The aim is to find which of 8 crystals of space group Pm-3m that contain nitrogen has a density of states near the Fermi level of 0.39 states/eV per atom, within 0.02 states/eV per atom. The density of states near the Fermi level is calculated with r2SCAN in GPAW, one candidate at a time. Each candidate's mean atomic mass is already available, as listed below.

```
candidate,mean atomic mass (u)
Sc3InN,52.74
V4CN3,32.23
LuSc3N,64.77
Ta4CN3,97.23
Ti3VN4,31.32
Hf4CN3,96.00
ZrHf3N4,85.34
Hf3TiN4,79.92
```

Among crystals of space group Pm-3m that contain nitrogen, a higher mean atomic mass has mostly gone with a lower density of states near the Fermi level in earlier results. The search uses this as a guide. The first candidate is V4CN3, with a density of states near the Fermi level of 0.73 states/eV per atom. Too high, so we move to a higher mean atomic mass: Sc3InN, with 52.74 u, gives 0.47 states/eV per atom. A straight line through the last two points meets the target at a mean atomic mass of about 59.05 u, so LuSc3N (64.77 u) is next. It gives 1.62 states/eV per atom. LuSc3N takes the result further from the target, contrary to expectation from its mean atomic mass. Other factors matter, and the search continues. To lower the result, Ta4CN3 is chosen for its higher mean atomic mass of 97.23 u. It gives 0.41 states/eV per atom. This lies within tolerance, so this crystal is the one sought.